Here is how I looked for the strain along [001] under uniaxial stress that brings the minimum direct gap of ZnCdSeS (Pmm2) to 0.839 eV, within 0.004 eV. All runs used PBE in VASP. Only -1.6, -0.8, 0, +0.8 and +1.6 % are available as settings for these runs.

At 0 %, the first result was 0.881 eV. The value was above the target, so I added a run at −0.8 % to see the direction. That gave 0.900 eV.

A linear estimate from the last two runs gives about +1.77 %. Running at +1.6 %, the nearest setting available, gave 0.838 eV. Since that falls inside the tolerance, no further runs were needed. In total it took three runs.